This page records a search for the pressure that brings the volume per atom of SrCaRu2O6 (I-42m) to 10.92 Å³ (tolerance 0.03 Å³), using PBEsol in Quantum ESPRESSO 7.5. Runs are possible at 0, 4, 8 and 12 GPa and at no other settings.

First run: 0 GPa, result 11.57 Å³. The result so far is too high. Since pressure lowers the volume per atom, I moved to 4 GPa, which gives 11.33 Å³. A straight line through the last two runs reaches the target at about 10.8 GPa. The nearest setting available is 12 GPa, which gives 10.92 Å³. That is within the tolerance, so the search ends here.